We search for the shear strain between [001] and [010] at which the mean nearest-neighbour distance of WMoSeS3 (Cm) reaches 2.397 Å within 0.001 Å, computing each run with r2SCAN+D3(BJ) in GPAW 26.7.0. Runs are possible only at 0, +2.25, +4.5 and +6.75 %, and the search therefore stays within this set.

Starting at 0 %, we find 2.418 Å.

An extreme setting opens the search, and its result exceeds the target. The remaining candidates therefore all lie on one side. The protocol now runs +4.5 % and records 2.406 Å.

A straight line through the two latest runs points to about +7.9 %. The closest available setting, +6.75 %, returns 2.397 Å.

With this result inside the tolerance around the target of 2.397 Å, the search concludes after three runs.

The table below lists all runs described above, in the order in which we make them.

```
strain (%)  mean nearest-neighbour distance (Å)
0                                         2.418
4.5                                       2.406
6.75                                      2.397
```